This search goes through 10 films with (10-10) faces looking for a surface energy of 0.768 J/m², within 0.090 J/m². We run PBE in VASP on one candidate at a time.

Earlier calculations already give the mean nearest-neighbour distance of each candidate, listed below.

| candidate | crystal structure | film | mean nearest-neighbour distance (Å) |
|---|---|---|---|
| InP(10-10) | NiAs type | 10.1 Å | 2.75 |
| TaNbC2(10-10) | R-3m | 3.7 Å | 2.10 |
| Rb2SnF6(10-10) | P-3m1 | 5.4 Å | 2.22 |
| Lu(10-10) | hcp | 12.2 Å | 3.35 |
| Co(10-10) | hcp | 13.0 Å | 2.45 |
| HfTiC2(10-10) | R-3m | 3.7 Å | 2.10 |
| ZnNiSn2(10-10) | P-3m1 | 11.0 Å | 2.57 |
| ZnGeN2(10-10) | R-3m | 3.5 Å | 1.93 |
| Mg5Au(10-10) | R32 | 9.3 Å | 2.81 |
| Na2AgSn(10-10) | P6_3/mmc | 4.2 Å | 2.93 |

In earlier results for films with (10-10) faces, those with a larger mean nearest-neighbour distance have tended to show a lower surface energy, and we use that to choose the next candidate. First up is Na2AgSn(10-10), with a surface energy of 0.421 J/m². To bring the value up to the target, we chose a crystal with a smaller mean nearest-neighbour distance, namely InP(10-10) at 2.75 Å. The result is 0.553 J/m². From the last two points, a straight line suggests a mean nearest-neighbour distance of about 2.46 Å. We picked Co(10-10), the closest remaining candidate at 2.45 Å, and got 2.279 J/m². The result is above the target, so the next pick has a larger mean nearest-neighbour distance. That is ZnNiSn2(10-10), with 2.57 Å, and it gives 0.735 J/m². This is the one we were looking for, found after four runs.